**The electron affinity of films that contain lithium compared with a target value**

Which of 8 films that contain lithium has an electron affinity of 1.09 eV, within 0.03 eV? The electron affinity is calculated with MS2 in GPAW, one candidate at a time. Before these calculations, the structures had been relaxed with another method, PBEsol.

For each candidate, the band gap is already known from previous calculations:

```
candidate	crystal structure	film	band gap (eV)
Li2BrCl(11-20)	P3m1	16.0 Å	5.98
NaLi2H3(10-10)	P-3m1	13.1 Å	3.31
CsLi2Cl3(110)	Cmcm	14.6 Å	6.10
LiAgCl2(110)	P4/mmm	8.0 Å	1.68
KNaLi2Te2(110)	Pmma	9.3 Å	2.53
Li2BrF(11-20)	–	8 Å, F at the surface	5.46
LiBr(11-20)	–	8 Å, Br at the surface	5.82
Li2IBr(11-20)	–	8 Å, I at the surface	5.31
```

Earlier data on films that contain lithium show a tendency that helps here. Those with a larger band gap mostly have a smaller electron affinity, and the next candidate is chosen accordingly.

The search starts with Li2BrF(11-20), which gives 1.14 eV. The value is too high. A larger band gap should help, so LiBr(11-20) (5.82 eV) is next. Its result is 1.67 eV. The result for LiBr(11-20) moved away from the target, against the rule of thumb, so the band gap is not all that counts. The search continues. Since the result lies above the target, we turn to a crystal with a larger band gap. This is CsLi2Cl3(110), at 6.10 eV, and it gives 1.09 eV. The search ends with this crystal, after three runs.